Worked example: the biaxial strain in the (0001) plane at which CaZn2P2 (P-3m1) reaches a given mean nearest-neighbour distance

Worked exercise: using PBEsol in VASP, determine the biaxial strain in the (0001) plane for which the mean nearest-neighbour distance of CaZn2P2 (P-3m1) equals 2.5311 Å to within 0.0040 Å. Runs are available at -2, -1, 0, +1 and +2 % only, so the answer must be sought among these settings.

The opening run is made at -1 %, and it returns 2.4891 Å. Our value is too low at this stage. Since stretching a crystal usually moves its atoms apart, the next setting to try is +1 %, and it gives 2.5236 Å. Not far enough yet, although the direction is right. A run further on, at +2 %, returns 2.5414 Å. No available setting meets the tolerance. The target, 2.5311 Å, falls between the results at the neighbouring settings +1 % and +2 %, and the nearer of them is +1 %, giving 2.5236 Å. Interpolating linearly between the two, we would reach the target at roughly +1.4 %.